Here the search is over 11 point defects in crystals that contain tungsten for a maximum gap near the Fermi level of 1.25 eV, allowing 0.10 eV. The calculations are done one at a time with r2SCAN in VASP 6.6.1. The distance to the site's neighbours values below come from earlier calculations, one for each candidate.

```
candidate  crystal structure                             defect  mean distance to neighbours (Å)
Ba2MgWO6               Fm-3m         Sb-doped, cell of 40 atoms                            2.188
Zn6WTeN8                  Pm                            12.5% C                            2.027
K2WO4                   C2/m         Mo-doped, cell of 28 atoms                            1.774
WSnO4                  P2_13         Ga-doped, cell of 24 atoms                            1.927
Li2WSnO6                  R3         Hg-doped, cell of 40 atoms                            2.188
WSnO5                     Pm          V-doped, cell of 28 atoms                            2.012
In6WO12                  R-3                            8.33% N                            2.255
WMoTe4                     –  Bi-doped, sheet, cell of 36 atoms                            2.867
WPbO4                  P2_13          V-doped, cell of 24 atoms                            1.723
WO3                   P4/nmm         Lu-doped, cell of 32 atoms                            2.112
BaWO4                 I4_1/a          N-doped, cell of 24 atoms                            1.861
```

Earlier results for point defects in crystals that contain tungsten suggest that a larger distance to the site's neighbours usually goes with a smaller maximum gap near the Fermi level, and we use that to guide the choice.

The first candidate, Hg-doped Li2WSnO6, gives 2.98 eV. That is too high, so the next candidate should have a larger distance to the site's neighbours: Bi-doped WMoTe4, with 2.867 Å. It gives 1.05 eV. Since the result is too low, I moved to a crystal with a smaller distance to the site's neighbours, namely In6WO12 with 8.33% N (2.255 Å), which gives 1.36 eV. After three runs, the search ends without a match. Going by the results so far and the rule that guided the search, the crystal we want should have a distance to the site's neighbours between 2.255 Å and 2.867 Å, but none of the candidates left untried falls in that range. The closest result was that of In6WO12 with 8.33% N, at 1.36 eV.